This example shows how to search 13 crystals with the zinc-blende structure for a minimum direct gap of 9.851 eV, to within 0.200 eV, by calculating the minimum direct gap of one candidate at a time with LAK in VASP. A separate method, PBEsol, was used to relax the crystal structures before these calculations were run.

We can make use of the mean atomic mass, which is known for every candidate and given in this table.

| candidate | mean atomic mass (u) |
|---|---|
| BN | 12.41 |
| ZnS | 48.72 |
| SiSn | 73.40 |
| InAs | 94.87 |
| GaSb | 95.74 |
| BeTe | 68.31 |
| AlSb | 74.37 |
| BP | 20.89 |
| SiGe | 50.36 |
| GeC | 42.32 |
| SiC | 20.05 |
| BAs | 42.87 |
| TiC | 29.94 |

In earlier results for crystals with the zinc-blende structure, the mean atomic mass and the minimum direct gap mostly move in opposite directions, with a higher mean atomic mass going with a smaller minimum direct gap. This tells us which candidate to pick. The first candidate is SiC. Its minimum direct gap comes out as 5.532 eV. That is too low, so we pick a crystal with a lower mean atomic mass: BN, whose mean atomic mass is 12.41 u. It gives 9.787 eV. This is close enough, so this crystal is our answer after two runs.